Among 8 films that contain calcium, we look for an ionisation energy of 4.219 eV within 0.100 eV, computing each candidate with r2SCAN+D3(BJ)-ATM in the unnamed plane-wave code. We take the mean nearest-neighbour distance of each candidate from earlier calculations and collect it in the table below.

| candidate | crystal structure | film | mean nearest-neighbour distance (Å) |
|---|---|---|---|
| Ca2Ge3O8(110) | C2/m | 15.4 Å | 1.89 |
| Sr3Ca3Ti6Se4O14(100) | – | 8 Å, Se at the surface | 2.09 |
| SrCa4O5(010) | C2/m | 6.8 Å | 2.25 |
| SrCaTi2O6(100) | – | 8 Å, O at the surface | 1.99 |
| CaSO4(001) | Cmcm | 10.5 Å | 1.62 |
| Sr3Ca3Ti6S4O14(100) | – | 8 Å, S at the surface | 2.07 |
| KCaCO3F(11-20) | P-6m2 | 5.2 Å | 1.77 |
| Ca2NCl(11-20) | R-3m | 5.4 Å | 2.42 |

Among films that contain calcium, a larger mean nearest-neighbour distance has mostly gone together with a lower ionisation energy in earlier results, and the search makes use of this.

We begin with Ca2NCl(11-20) and find 2.784 eV. Too low. Next comes SrCa4O5(010), with a smaller mean nearest-neighbour distance of 2.25 Å. We obtain 3.656 eV. From a linear estimate through the last two points, the target lies at a mean nearest-neighbour distance of about 2.14 Å. Sr3Ca3Ti6Se4O14(100), at 2.09 Å, comes closest and returns 7.046 eV. The search ends here without a match. The results so far and the search rule place the wanted mean nearest-neighbour distance between 2.09 Å and 2.25 Å, but none of the untried candidates falls in that range. The closest value comes from SrCa4O5(010), at 3.656 eV.